### Screening crystals of four elements by mean nearest-neighbour distance

This search goes through 14 crystals of four elements for a mean nearest-neighbour distance of 2.73 Å, within 0.03 Å. PBEsol calculations in CP2K treat one candidate at a time.

The mean atomic mass of each candidate is already known:

<table>
<tr><th>candidate</th><th>structure</th><th>mean atomic mass (u)</th></tr>
<tr><td>Al3Ga2InAs6</td><td>Cm</td><td>65</td></tr>
<tr><td>WMoSiGe</td><td>P3m1</td><td>95</td></tr>
<tr><td>Ca2TaAlO6</td><td>I4/m</td><td>38</td></tr>
<tr><td>SrCa3Nb2O9</td><td>P-3m1</td><td>36</td></tr>
<tr><td>TaSn2BiO6</td><td>R-3</td><td>72</td></tr>
<tr><td>Sc2AlInN4</td><td>P2/m</td><td>36</td></tr>
<tr><td>Zr2HfPb3O9</td><td>P3m1</td><td>75</td></tr>
<tr><td>TaRuCN</td><td>P3m1</td><td>77</td></tr>
<tr><td>LaZr2CuO6</td><td>P4/mmm</td><td>48</td></tr>
<tr><td>TaAlAgRu</td><td>F-43m</td><td>104</td></tr>
<tr><td>BaPbPBr</td><td>Pmm2</td><td>114</td></tr>
<tr><td>TiNi2RuSi8</td><td>P2/m</td><td>41</td></tr>
<tr><td>Al2GaSbAs2</td><td>Cm</td><td>66</td></tr>
<tr><td>Li2Ga2S3O</td><td>Pc</td><td>33</td></tr>
</table>

Earlier results for crystals of four elements show that those with a higher mean atomic mass mostly have a larger mean nearest-neighbour distance. This guides the choice of candidate.

The search starts with TaSn2BiO6, which gives 2.12 Å.

That is too low, so the next candidate has a higher mean atomic mass: BaPbPBr, at 114 u. It gives 2.92 Å.

By a straight line through the two latest results, the target lies near a mean atomic mass of 104 u. TaAlAgRu, at 104 u, is nearest and gives 2.72 Å.

The result lies within the tolerance, so this is the crystal being sought.